Selection from crystals of space group C2/m by formation energy

Calculations with PET-MAD-S 1.6 in UPET are performed on one candidate at a time to find which of 11 crystals of space group C2/m has a formation energy of -0.301 eV/atom, within 0.060 eV/atom.

The following table lists the candidates together with their mean nearest-neighbour distance, taken from earlier calculations.

```
candidate   mean nearest-neighbour distance (Å)
Hf3N4                                    2.1491
NbW4                                     2.7410
Ta2I                                     2.7494
TaW3Si8                                  2.6076
Cd6Te3Se2S                               2.8732
Ta2Br                                    2.6922
ScAl4InN6                                2.0296
Ta2Cl                                    2.6170
TiTa3C2                                  2.1701
Li3Os4Si3                                2.4181
Zr4Ta3N7                                 2.2232
```

Earlier results for crystals of space group C2/m show that those with a larger mean nearest-neighbour distance mostly have a higher formation energy. This trend was used to guide the choice of candidates.

The search is begun with Ta2Cl, giving -0.217 eV/atom. This result is too high, so a crystal with a smaller mean nearest-neighbour distance is taken next: TaW3Si8, with a mean nearest-neighbour distance of 2.6076 Å. It gives -0.327 eV/atom. The target of -0.301 eV/atom is reached within the tolerance, and the search was completed after two runs with this crystal.